**Searching films with (110) faces for a wanted density of states near the Fermi level**

Here the search runs over crystals, not settings: 14 films with (110) faces, each calculated in turn with PBEsol in Quantum ESPRESSO, until one has a density of states near the Fermi level of 0.67 states/eV per atom within 0.04 states/eV per atom. From earlier calculations we already know the mean nearest-neighbour distance for each candidate:

| candidate | crystal structure | film | mean nearest-neighbour distance (Å) |
|---|---|---|---|
| Rh(110) | fcc | 8.0 Å | 2.57 |
| AlCu(110) | P4/mmm | 3.9 Å | 2.54 |
| NbC(110) | zinc blende | 5.1 Å | 2.02 |
| NiW(110) | P4/mmm | 11.3 Å | 2.55 |
| Zr2CO(110) | P4/mmm | 9.2 Å | 2.23 |
| Zr2ZnPt(110) | P4mm | 4.7 Å | 2.69 |
| Ru(110) | fcc | 9.3 Å | 2.56 |
| NbW4(110) | I4/mmm | 4.5 Å | 2.58 |
| ZnCu2Hg(110) | Pmmm | 6.4 Å | 2.55 |
| NiCu(110) | P4/mmm | 5.3 Å | 2.43 |
| FeB(110) | I4_1/amd | 5.1 Å | 1.92 |
| CaHfZnIr(110) | F-43m | 9.4 Å | 2.70 |
| MnNi(110) | CsCl type | 4.1 Å | 2.41 |
| ScCd(110) | CsCl type | 7.4 Å | 3.00 |

Earlier results for films with (110) faces show that those with a larger mean nearest-neighbour distance mostly have a higher density of states near the Fermi level. We use this to guide the choice.

First comes NiCu(110): 1.17 states/eV per atom. The result is above the target, so we move to a smaller mean nearest-neighbour distance. The crystal NbC(110), at 2.02 Å, gives 0.57 states/eV per atom. That is too low, so the next crystal should have a larger mean nearest-neighbour distance: Zr2CO(110), with 2.23 Å. It gives 0.40 states/eV per atom. This is a step in the wrong direction: Zr2CO(110) breaks the rule of thumb. More than mean nearest-neighbour distance matters here, and we keep looking. Since the value is too low, the next candidate has a larger mean nearest-neighbour distance: MnNi(110) with 2.41 Å, giving 0.65 states/eV per atom. This crystal meets the target within the tolerance, and the search ends after four runs.